For Nb3Sb (Pm-3n), what pressure gives a volume per atom of 17.075 Å³ within 0.040 Å³? Calculations with LDA, done in SIESTA 5.4.2, will tell us. The calculations can only be run at the following settings: 0, 3, 6 and 9 GPa.

Our first calculation is at 0 GPa. The result is 17.780 Å³.
The result so far is too high. Since pressure lowers the volume per atom, the next setting should lie on the side that corrects this, so we ran 3 GPa, which gave 17.518 Å³.
Assuming the result changes linearly through the last two runs, the target lies at about 8.1 GPa. Using the nearest possible setting, 9 GPa, we obtain 17.055 Å³.
This meets the target within the tolerance, and the search stops here. All together, three runs were made.